We have 11 crystals that contain lead. We look for one with a mean nearest-neighbour distance of 2.12 Å, within 0.04 Å. Each candidate is calculated separately with SevenNet-l3i5, using SevenNet 0.13.0. We start from the mean atomic mass, which is known for all candidates:

<table>
<tr><th>candidate</th><th>structure</th><th>mean atomic mass (u)</th></tr>
<tr><td>SnPbSeS</td><td>P4/mmm</td><td>109.2</td></tr>
<tr><td>SnPbTeS</td><td>R3m</td><td>121.4</td></tr>
<tr><td>Si2PbN4</td><td>Cc</td><td>45.6</td></tr>
<tr><td>Hf3SnPb2O9</td><td>P4/mmm</td><td>80.8</td></tr>
<tr><td>SnPb3</td><td>R3m</td><td>185.1</td></tr>
<tr><td>PbAsO3</td><td>Fm-3m</td><td>66.0</td></tr>
<tr><td>Cr3NiPb4</td><td>P-3m1</td><td>130.4</td></tr>
<tr><td>CaSn2PbO6</td><td>Fm-3m</td><td>58.1</td></tr>
<tr><td>Ge3Pb</td><td>P3m1</td><td>106.3</td></tr>
<tr><td>Zn4PbTe2Se3</td><td>R3m</td><td>96.1</td></tr>
<tr><td>PbTiO3</td><td>R3m</td><td>60.6</td></tr>
</table>

What do earlier results tell us? For crystals that contain lead, the mean nearest-neighbour distance is mostly larger when the mean atomic mass is higher. We pick candidates with this in mind. For Ge3Pb, the first candidate, we get 2.58 Å. We are too high. A crystal with a lower mean atomic mass should help. PbAsO3 has 66.0 u and gives 2.11 Å. This crystal meets the target of 2.12 Å. We stop after two runs.